**Finding the biaxial strain in the (001) plane that gives Ga2O3 (C2/m) a chosen minimum direct gap**

The aim is to find the biaxial strain in the (001) plane at which Ga2O3 (C2/m) has a minimum direct gap of 2.097 eV, to within 0.030 eV. Each trial setting is calculated with AM05 using VASP. The structures were not relaxed with the method used for these calculations. They come from an earlier relaxation with r2SCAN. Runs are available at -2, -1, 0, +1 and +2 % and at no other settings.

The search opens with a run at −1 %, which gives 2.524 eV. The value lies above the target. One point does not show the direction of change, so we try −2 % next and get 2.629 eV.

Fitting a straight line through the last two runs, we expect the target near +3.1 %. The closest setting available is +2 %, and there the result is 2.082 eV. That is within the tolerance, and the search stops here, after three runs in total.